GeSiC2 (P3m1): matching a target band gap by varying the biaxial strain in the (11-20) plane

The question was at which biaxial strain in the (11-20) plane the band gap of GeSiC2 (P3m1) reached 2.078 eV, within 0.020 eV. We answered it with PBEsol calculations in the unnamed plane-wave code. We could run the calculations at 0, +1.2, +2.4 and +3.6 % and at no other settings.

At 0 %, the first run gave 2.178 eV.

The first run had used the setting at one end of the range. Its result was too high. Only settings on one side were left. The next was +2.4 %. It gave 1.892 eV.

A linear estimate put the target at about +0.8 %. The next run used +1.2 %, the nearest setting. Result: 2.069 eV.

That fell within the tolerance. No further run was needed.